At what pressure does the lattice parameter c of AuSbSeS (R3m) reach 22.728 Å, to within 0.020 Å? We answer this with calculations using PBEsol in GPAW 26.7.0. In this exercise the calculations can be carried out only at the settings 0, 1, 2 and 3 GPa, so the answer must be chosen from among these values.

The first run, at 1 GPa, gives 22.861 Å. We are above the target and do not yet know the direction to move in, so we calculate at 0 GPa as well and get 22.722 Å. This is within the tolerance of the target, so the search ends here. An interpolation between the runs places the exact value of 22.728 Å at about 0.04 GPa.